At which thickness of a film with (10-10) faces does the density of states near the Fermi level of Co2Rh (CdI2 type) come to 1.32 states/eV per atom, within 0.01 states/eV per atom? Calculations with PBE in VASP answer this. No values are stored for settings other than 4.5, 6.8, 9 and 11.3 Å.

The first run, at 4.5 Å, gives 1.41 states/eV per atom. With the first run at an extreme setting and a result above the target, there is no room to go further out. The search continues with 6.8 Å and obtains 1.40 states/eV per atom. The change went the right way and fell short, so the search continues to 11.3 Å, where the result is 1.32 states/eV per atom. This is within the tolerance, so the search ends here.